### Search among crystals that contain cobalt for a target net spin moment per atom

Which of 12 crystals that contain cobalt has a net spin moment per atom of 0.329 μB, within 0.060 μB? The net spin moment per atom is calculated with PBE in Quantum ESPRESSO 7.5, one candidate at a time.

From earlier calculations, the volume per atom is known for each candidate. The values are:

```
candidate    structure  volume per atom (Å³)
LaCoSi          P4/nmm                20.076
FeCo         CsCl type                11.519
Co2NiPt           P4mm                12.284
CoNi2Cu           Cmmm                11.125
MnCoPb        P6_3/mmc                16.202
CoNi2Pd          F-43m                12.315
Mn3Co2O5          R-3m                10.153
FeCo3Ni3Pd        P4mm                11.638
CoPb2TeO6        Fm-3m                13.261
FeCo3       Cu3Au type                11.156
AlCo3            P-6m2                11.590
ZrHfCo6B          P4mm                12.076
```

The choice of the next candidate follows a trend from earlier results for crystals that contain cobalt: where the volume per atom is larger, the net spin moment per atom is mostly smaller.

1. The first candidate is Co2NiPt. Its net spin moment per atom comes out as 1.167 μB.
2. Above target, so the next candidate is CoPb2TeO6, with a larger volume per atom of 13.261 Å³. It gives 0.305 μB.

This matches 0.329 μB within the tolerance. The search ends here.